**Finding the strain along [010] under uniaxial stress that gives NbMoAs4 (Cm) the wanted volume per atom**

The goal is a volume per atom of 17.812 Å³ for NbMoAs4 (Cm), with a tolerance of 0.020 Å³, and the setting we vary is the strain along [010] under uniaxial stress. Each run is an r2SCAN calculation in VASP 6.6.1. Runs exist for -1.2, 0, +1.2 and +2.4 %. Those are the only settings we can pick from.

The first run, at 0 %, gives 17.608 Å³. The current value is too low. It is known that stretching a crystal usually gives it more volume. Following that, the next setting is +1.2 %, with a result of 17.707 Å³.

A straight line through the last two results hits the target at roughly +2.5 %. The nearest setting to that is +2.4 %, which gives 17.805 Å³. That is within the tolerance, so the search ends here, after three runs.